At which biaxial strain in the (010) plane does the effective hole mass of OsAs2 (Pnnm) come to 1.127 mₑ, within 0.005 mₑ? We answer this with calculations using PBEsol in VASP 6.6.1. The setup permits runs at 0, +0.5, +1 and +1.5 %. No intermediate or further settings enter the calculation.

The first run, at +1.5 %, gives 1.197 mₑ. The first run uses the outermost setting and returns a value that is too high, so every remaining candidate lies on one side of it. The next run uses +1 % and gives 1.164 mₑ. A straight line through the last two runs reaches the target at about +0.44 %. The nearest available setting is +0.5 %, and it gives 1.136 mₑ. The direction is right and the step too small. We run next at 0 %, which yields 1.113 mₑ. The target of 1.127 mₑ lies between the results for the neighbouring settings 0 % and +0.5 %, but neither result falls within the tolerance. The closest is +0.5 % with 1.136 mₑ. A straight line between the two results reaches the target at about +0.30 %.